### The biaxial strain in the (11-20) plane required for a chosen band gap in Zn2SiSnO6 (R3)

The band gap of Zn2SiSnO6 (R3) depends on the biaxial strain in the (11-20) plane. We seek the setting that gives 2.52 eV, within 0.03 eV, using calculations with r2SCAN+rVV10 in the unnamed code. The admissible settings for a run are 0, +1.2, +2.4 and +3.6 %. No other values can be treated.

A first calculation at 0 % gives a value of 2.90 eV. The first run was made at the extreme setting, and the value obtained is too high. Only settings on one side remain, so +1.2 % is taken next. It gives 2.72 eV. Drawing a straight line through the two most recent points, we expect the target at roughly +2.5 %. The closest setting we can use is +2.4 %. It gives 2.53 eV. This value is close enough to 2.52 eV, and the search is complete after three runs.